# Point defects in crystals that contain oxygen and their gaps between filled and empty levels: finding a match

The goal is a gap between filled and empty levels of 0.511 eV, with a tolerance of 0.090 eV, among 11 point defects in crystals that contain oxygen. We work through them one by one with PBEsol calculations in GPAW. Each candidate's change in volume per atom is already known from earlier calculations, and the table shows them.

| candidate | crystal structure | defect | change in volume (%) |
|---|---|---|---|
| Zn2Sn3O8 | P6_3mc | P-doped, cell of 26 atoms | 2.6 |
| ZnSiO3 | Ibam | 25% In | −11.1 |
| La2O3 | P-3m1 | Y-doped, cell of 30 atoms | −1.5 |
| TiSiO4 | P321 | 12.5% N | 3.2 |
| Mg2ZnCdO4 | P3m1 | 6.25% Cl | 4.3 |
| GeSnO4 | P-42_1m | 25% V | −2.4 |
| MgZn3O4 | P3m1 | P-doped, cell of 32 atoms | 3.5 |
| SiGeO4 | Cmmm | F-doped, cell of 24 atoms | 4.1 |
| TiSi2O6 | C2 | V-doped, cell of 36 atoms | −0.9 |
| SiO2 | I-4m2 | 10% Bi | 1.4 |
| Nb2O5 | C2/c | 12.5% V | −1.6 |

For point defects in crystals that contain oxygen, the change in volume per atom and the gap between filled and empty levels have mostly moved in opposite directions in earlier results: a larger change in volume per atom, a smaller gap between filled and empty levels. That tells us where to look next.

So we try P-doped MgZn3O4 first, and the gap between filled and empty levels is 0.000 eV. We're under the target, so the next candidate should have a smaller change in volume per atom. SiO2 with 10% Bi has 1.4 %, and it comes out at 0.587 eV. Since the result is within the tolerance of the target value, this is the crystal we wanted.